**Search over biaxial strain in the (0001) plane for a target density in Si4GeC5 (R3m)**

For Si4GeC5 (R3m), we look for the biaxial strain in the (0001) plane that gives a density of 3.649 g/cm³ within 0.020 g/cm³, using PET-OMat-S calculations in UPET. The setup permits runs at -1.5, 0, +1.5 and +3 %. No intermediate or further settings enter the calculation.

We start at 0 % and obtain 3.762 g/cm³.

The current value is too high. Since stretching a crystal usually lowers its density, the search moves to +3 %, which gives 3.563 g/cm³.

A straight line through the last two runs reaches the target at about +1.7 %. The nearest available setting is +1.5 %, and it gives 3.661 g/cm³.

The value falls within the tolerance. We stop the search.

All runs from this protocol appear below, in the order we carry them out.

| strain (%) | density (g/cm³) |
|---|---|
| 0 | 3.762 |
| 3 | 3.563 |
| 1.5 | 3.661 |